### Locating a prescribed change in volume per atom within oxygen-doped crystals that contain nitrogen

This search runs through 10 oxygen-doped crystals that contain nitrogen one at a time, calculating the change in volume per atom with PBEsol in Quantum ESPRESSO 7.5, until one gives 0.230 % within 0.050 %.

The table lists the distance to the site's neighbours of every candidate, taken from earlier calculations.

```
candidate  crystal structure                                                               defect  mean distance to neighbours (Å)
Y2ScAlN4                 R3m                                            O-doped, cell of 32 atoms                           2.3263
AlGa5N6                   Cm                                            O-doped, cell of 36 atoms                           2.0071
Sc3AlN4                 Pmmm  O-doped, +0.75% biaxial strain in the (100) plane, cell of 32 atoms                           2.2409
ScIn5N6                   R3                                            O-doped, cell of 24 atoms                           2.2004
Hf2Ti3N5                C2/m                                            O-doped, cell of 30 atoms                           2.2611
HfN              zinc blende                                            O-doped, cell of 32 atoms                           2.1408
Nb2WCN2                 P3m1                                            O-doped, cell of 24 atoms                           2.2365
InAlN2                  P3m1                                            O-doped, cell of 36 atoms                           2.1069
ZrHf3N4               P4/mmm                                            O-doped, cell of 32 atoms                           2.3114
Zr4HfN5                 Immm                                            O-doped, cell of 30 atoms                           2.3348
```

Previous results on oxygen-doped crystals that contain nitrogen indicate that the change in volume per atom is mostly smaller when the distance to the site's neighbours is larger. This trend directs the search.

The calculation for O-doped ScIn5N6 comes first and yields 0.915 %. The result exceeds the target. Next comes O-doped Y2ScAlN4, whose distance to the site's neighbours is larger at 2.3263 Å. Result: -0.308 %. The last two results define a straight line that reaches the target at a distance to the site's neighbours of about 2.2709 Å. The next candidate, O-doped Hf2Ti3N5 (2.2611 Å), gives 0.262 %. With 0.262 %, O-doped Hf2Ti3N5 meets the target. The search ends after three runs.